At which strain along [111] under uniaxial stress does the mean nearest-neighbour distance of AcH2 (fluorite) come to 2.5433 Å, within 0.0010 Å? Calculations with r2SCAN+rVV10, carried out in VASP 6.6.1, are used to answer this. Calculations can be carried out only at the following settings: -2.25, -1.5, -0.75 and 0 %.

A first run is made at -1.5 %. It gives 2.5334 Å. The current value is too low. It is known that stretching a crystal usually moves its atoms apart, so the search continues with -0.75 %, which yields 2.5433 Å. This meets the target: at -0.75 %, the result is 2.5433 Å, after two runs in total.